Finding the thickness of a film with (110) faces for a target mean nearest-neighbour distance in AlN (zinc blende)

At which thickness of a film with (110) faces does the mean nearest-neighbour distance of AlN (zinc blende) come to 1.8161 Å, within 0.0003 Å? This is answered with calculations in VASP, using r2SCAN. The available settings are limited to 4.7, 6.2, 7.8 and 9.3 Å.

A first calculation at 7.8 Å yields 1.8360 Å.

This is too high. With one run, the right direction is unknown. The second run uses 6.2 Å. Its result is 1.8169 Å.

The last step moved toward the target but fell short. So the next setting is 4.7 Å, further along. The result is 1.8161 Å.

This is within the tolerance of the target. The search stops here.